# Pressure required for a target mean nearest-neighbour distance of W (bcc)

Target: a mean nearest-neighbour distance of 2.725 Å for W (bcc), within 0.001 Å, set by pressure. Runs use PBEsol in VASP. Settings other than 0, 3, 6 and 9 GPa are not available.

The search begins at 0 GPa, giving 2.734 Å. The current value is too high. It is known that pressure usually brings the atoms closer together, so the search moves to 3 GPa and obtains 2.725 Å. This meets the target within the tolerance, and no further runs are needed.